### Finding a crystal with a chosen volume per atom among crystals that contain nickel

Among 17 crystals that contain nickel, we seek one whose volume per atom equals 8.0 Å³ within 0.5 Å³, evaluating the candidates one after another with HSE06 in the unnamed plane-wave code.

The following table collects the mean atomic mass, which is known in advance for all candidates.

\begin{tabular}{lrr}
\hline
candidate & structure & mean atomic mass (u) \\
\hline
NiCuPd2Sn4 & C2/m & 101 \\
La2NiSe4 & I4/mmm & 93 \\
NiTeSe & P3m1 & 88 \\
InNiSn & I4/mmm & 97 \\
Al3NiCuRh & Amm2 & 51 \\
Al4Ni3Ag & Cmmm & 49 \\
Ni2BC & Amm2 & 35 \\
Co2NiPt5 & I4/mmm & 144 \\
NiPbO2 & Cmcm & 74 \\
Ta4NiPt & I422 & 163 \\
NiO & R-3m & 37 \\
NbNiGe & P6\_3mc & 75 \\
VAlNi2 & Heusler & 49 \\
Al3Ni4Ge & Im-3m & 49 \\
Al4CoNi2Rh & Pmmm & 48 \\
Al3NiRh2 & P4/mmm & 58 \\
Al4Ni3Rh & P4/mmm & 48 \\
\hline
\end{tabular}

For crystals that contain nickel, earlier results indicate that the volume per atom is mostly larger where the mean atomic mass is higher, and the search made use of this.

1. For the first candidate, Al4Ni3Rh, the calculation gives 12.1 Å³.
2. The result is above the target, so Ni2BC, with a lower mean atomic mass of 35 u, is calculated next and gives 7.9 Å³.

The search thus ends with this crystal as the one that was sought.